The aim was to find the biaxial strain in the (001) plane at which Cs2TeI6 (Fm-3m) attained a density of 4.865 g/cm³ within 0.005 g/cm³. Calculations were performed with PBEsol in VASP 6.6.1. Only the settings 0, +0.8, +1.6 and +2.4 % were available for the calculations.

At 0 %, the initial run resulted in 4.903 g/cm³.
It is known that stretching a crystal usually lowers its density. As the current value was too high, +0.8 % was tried next and yielded 4.867 g/cm³.
The result was accordingly accepted as matching the target of 4.865 g/cm³, and the search was stopped.